Finding the right thickness of a film with (110) faces for the ionisation energy of GaP (zinc blende)

Our aim was to tune the thickness of a film with (110) faces until the ionisation energy of GaP (zinc blende) came within 0.004 eV of 5.375 eV. All runs were done in VASP with PBE. The calculations could be done at 5.8, 7.8, 9.7 and 11.7 Å only.

The run at 11.7 Å comes out at 5.323 eV. The value from the first run, at the extreme setting, was too low. With only one direction left to go, we moved on to 7.8 Å. This run gave 5.375 eV. The result at 7.8 Å, 5.375 eV, is within the tolerance, so 7.8 Å is our answer. The search took two runs.